The task: find, among 8 crystals that contain bismuth, one with a mean nearest-neighbour distance of 3.1721 Å, to within 0.0200 Å. Each candidate is calculated separately with PBE in GPAW 26.7.0. Each candidate has a known mean atomic mass, as follows:

| candidate | mean atomic mass (u) |
|---|---|
| Ni3Sn3Bi (Cm) | 106 |
| CuAgSnBi (P3m1) | 125 |
| AlGaBiAs (Pmm2) | 95 |
| Zn3BiP (Pmm2) | 87 |
| CsMnBi (P4/nmm) | 132 |
| Ba3BiN (P6_3/mmc) | 127 |
| InBi (NiAs type) | 162 |
| Ge2Bi2Te4S (Cm) | 123 |

In crystals that contain bismuth, mean atomic mass and mean nearest-neighbour distance mostly rise together: a higher mean atomic mass goes with a larger mean nearest-neighbour distance. Earlier results show this, and we use it here.

The search begins with Ni3Sn3Bi, which gives 2.6295 Å.

Below the target. Next candidate: InBi, with a higher mean atomic mass of 162 u. Result: 3.1698 Å.

So InBi is the answer. Its value of 3.1698 Å meets the target of 3.1721 Å.